**Strain along [100] under uniaxial stress needed for a given volume per atom in YScSi2O7 (C2)**

We look for the strain along [100] under uniaxial stress that brings the volume per atom of YScSi2O7 (C2) to 12.16 Å³, within 0.01 Å³, using PBEsol calculations in VASP. The accessible settings are limited to -1, 0, +1 and +2 %.

The search starts at 0 %, which gives 12.13 Å³.

The result so far is too low. As stretching a crystal usually gives it more volume, the search moves to +2 %, which yields 12.20 Å³.

Drawing a straight line through the last two results puts the target near +0.9 %. The run at +1 %, the nearest setting, gives 12.16 Å³.

The result is close enough to 12.16 Å³, and the search is complete after three runs.